In this exercise we ask at which thickness of a film with (10-10) faces the electron affinity of LiGaS2 (P-3m1) reaches 4.59 eV, within 0.01 eV. We answer it with HSE06@PBE calculations in GPAW. The structures used here were relaxed beforehand with PBEsol. The available settings are limited to 9.2, 12.2, 15.3 and 18.3 Å.

At 18.3 Å, the first calculation gives 4.63 eV. We began at one end of the range and got a value above the target. The search can only continue in one direction now. Trying 12.2 Å gives 4.52 eV.

The results at 12.2 Å and 18.3 Å lie on either side of the target. A run at 15.3 Å, between them, gives 4.59 eV. That is close enough to the target of 4.59 eV, and we can stop.